The formation energy of 15 crystals of space group I4/mmm is calculated one by one with PBEsol (Quantum ESPRESSO 7.5) until one reaches -2.34 eV/atom within 0.08 eV/atom. Known mean atomic mass for all candidates:

| candidate | mean atomic mass (u) |
|---|---|
| K5Sr2As3 | 59.5 |
| Zr2TaC2N | 66.9 |
| Ag3ClF2 | 66.2 |
| HfTi3H8 | 27.5 |
| V2TlS2 | 74.1 |
| Ni3Ru4 | 82.9 |
| Ca2CrCl2O2 | 33.6 |
| SrZn2Ge2 | 72.7 |
| Ba2Co2S2OF2 | 56.7 |
| Mn2FeCoNi12 | 58.1 |
| Hf2Nb3N5 | 70.6 |
| InHg2 | 172.0 |
| Zr5C2N3 | 52.2 |
| Mn3Ga | 58.6 |
| Nb2W2C3 | 84.2 |

Among crystals of space group I4/mmm, those with a higher mean atomic mass have mostly had a higher formation energy in earlier results, so the search uses mean atomic mass as a guide.

1. Began with SrZn2Ge2, which gives -0.39 eV/atom.
2. Too high, so the search moves to a lower mean atomic mass. Ca2CrCl2O2, with 33.6 u, gives -2.30 eV/atom.

This is the crystal sought. Search closed.